Task: find the biaxial strain in the (0001) plane at which Co2Ni2Pd (R-3m) has a mean nearest-neighbour distance of 2.4474 Å, give or take 0.0006 Å. Each run uses PBEsol in VASP 6.6.1. Calculations can be run at -1, 0, +1 and +2 %, and at no other setting.

To begin, we take +1 %. This yields 2.4518 Å. So far the value is too high. Since stretching a crystal usually moves its atoms apart, the search moves to 0 %. The result is 2.4476 Å. The result falls within the tolerance. No further runs are needed.